Sought: one of 10 scandium vacancies with a defect formation energy of 10.5 eV, within 0.3 eV. Candidates are calculated one at a time with PBEsol in the unnamed code.

Values of the outward shift of the neighbours, taken from earlier calculations, are listed for all candidates.

| candidate | crystal structure | defect | mean outward shift of neighbours (Å) |
|---|---|---|---|
| Sc7P3 | P6_3mc | Sc vacancy (site 1 of 3), cell of 39 atoms | 0.0 |
| Sc2Zn2GaInO8 | Cm | Sc vacancy (site 2 of 2), cell of 27 atoms | 0.3 |
| Sc6InN7 | C2/m | Sc vacancy (site 1 of 3), cell of 27 atoms | 0.1 |
| Sc5As4Se | I4/m | Sc vacancy (next to 5 As and 1 Se), cell of 29 atoms | 0.0 |
| ThSc3As4 | Pm-3m | Sc vacancy, cell of 31 atoms | 0.1 |
| Sc3TiN4 | Pm-3m | Sc vacancy, cell of 31 atoms | 0.1 |
| Sc6In2O | Fm-3m | Sc vacancy, cell of 35 atoms | 0.1 |
| LaSc2S4I | P4/mmm | Sc vacancy, cell of 31 atoms | 0.1 |
| YSc2InN4 | I-4m2 | Sc vacancy (site 1 of 2), −0.75% biaxial strain in the (001) plane, cell of 39 atoms | 0.2 |
| Sc2GaInN4 | R-3m | Sc vacancy, cell of 31 atoms | 0.1 |

Within scandium vacancies, earlier results show outward shift of the neighbours and defect formation energy mostly rising together, a larger outward shift of the neighbours with a higher defect formation energy. This guides the search.

For the Sc vacancy in Sc6In2O, the first candidate, the defect formation energy is 1.4 eV.

The value lies below the target, so the Sc vacancy in Sc2Zn2GaInO8 is chosen for its larger outward shift of the neighbours, 0.3 Å. It yields 11.7 eV.

This is too high, so the next candidate has a smaller outward shift of the neighbours: the Sc vacancy in YSc2InN4, with 0.2 Å. It gives 8.8 eV.

No crystal met the search. The wanted outward shift of the neighbours, inferred from the results and the rule guiding the search, lies between 0.2 Å and 0.3 Å. No remaining candidate has a value in that range. The result nearest to it was the Sc vacancy in Sc2Zn2GaInO8's, 11.7 eV.